## Screening crystals that contain silicon for a target band gap

Here is how I searched 13 crystals that contain silicon for a band gap of 3.90 eV, within 0.20 eV. The runs used rSCAN in VASP, one candidate at a time. All crystal structures come from an earlier relaxation with PBE.

Here are the candidates with their known mean atomic masses:

| candidate | mean atomic mass (u) |
|---|---|
| CoNiSi4 (I4_1/amd) | 38.33 |
| Si3Ge5Sn2 (Cm) | 68.48 |
| Zr3Si3N8 (R-3m) | 33.57 |
| SiSn3C4 (P-43m) | 54.03 |
| ZnSiN2 (P2_1/c) | 30.37 |
| ScVSi2 (Pmn2_1) | 38.02 |
| CaLi2Si2O6 (R-3) | 18.74 |
| Si2N2O (Cmc2_1) | 20.04 |
| TiSiO4 (F-43m) | 23.32 |
| Si2GeN4 (P2_1/m) | 26.40 |
| HfSiGe3SnN8 (Pm) | 46.80 |
| Si2GeSnO8 (Pm) | 31.29 |
| Ta6Si2B (P-62m) | 128.08 |

Earlier results for crystals that contain silicon show that those with a higher mean atomic mass mostly have a smaller band gap. I used that to pick the next candidate.

The first candidate was SiSn3C4. Its band gap came out at 1.87 eV. Too low. Next was TiSiO4, with a lower mean atomic mass of 23.32 u. The result was 4.40 eV. From the last two results, a linear estimate suggests a mean atomic mass of about 29.39 u. So I ran ZnSiN2, whose mean atomic mass of 30.37 u is closest. That gave 3.43 eV. Drawing a straight line through the last two points gives a mean atomic mass of roughly 26.95 u. Si2GeN4, at 26.40 u, is the nearest one left. It gave 4.03 eV. This one fits, so I stopped here.